Which of 10 crystals of space group P3m1 that contain selenium has a density of 9.223 g/cm³, within 0.100 g/cm³? We calculate the density with rev-vdW-DF2 in CP2K, one candidate at a time. Each candidate comes with a known mean atomic mass, as listed below:

```
candidate   mean atomic mass (u)
ZrSn2Se3S3                 73.53
Zn2Cd2SeS3                 66.34
GeSn2Se3S3                 71.46
HfWSe4                    113.04
ReMoTe2Se2                115.88
Nb4Se3S5                   64.07
TiMoTe3Se                 100.93
Ti2Se3S                    60.78
Pt3TeSe5                  123.08
GeBi3SbSe7                114.51
```

Earlier results for crystals of space group P3m1 that contain selenium guide the search. In these crystals, the density is mostly higher when the mean atomic mass is higher.

1. A first calculation for ZrSn2Se3S3 yields 4.967 g/cm³.
2. A higher mean atomic mass should raise the value, so we try Pt3TeSe5 (123.08 u) and find 9.278 g/cm³.

That matches the target of 9.223 g/cm³, and the search stops after two runs.